# Screening single layers for a target electron affinity

The question is which of 10 single layers reaches an electron affinity of 5.161 eV, within 0.040 eV. Candidates are calculated one after another using AM05 in Quantum ESPRESSO. Relaxation was done separately, with PBEsol, ahead of these calculations.

The candidates, with band gap as known from earlier calculations:

| candidate | band gap (eV) |
|---|---|
| BiSb3Te6 | 0.765 |
| SnSe2 | 0.775 |
| Sc2Sb2Te3S3 | 0.842 |
| Zr3Cl4F2 | 1.116 |
| ZrSe2 | 0.360 |
| BiSb3S6 | 0.699 |
| BiSb3Se6 | 0.566 |
| HfSnS4 | 0.284 |
| HfS2 | 1.190 |
| PtSnSe4 | 0.824 |

Earlier results for single layers show that those with a larger band gap mostly have a smaller electron affinity. This guides the choice.

1. Starting with PtSnSe4: 4.525 eV.
2. Since the value is too low, BiSb3S6 is tried next for its smaller band gap of 0.699 eV. It gives 5.053 eV.
3. That is below the target, so the next candidate should have a smaller band gap: BiSb3Se6, whose band gap is 0.566 eV. It gives 4.843 eV.
4. Against the rule of thumb, BiSb3Se6 moved the result away from the target. So the band gap is not the only factor. Searching on. To raise the result, the next crystal has a smaller band gap: ZrSe2, at 0.360 eV. Its calculation gives 5.144 eV.

Found after four runs: this crystal is within the tolerance of the target value.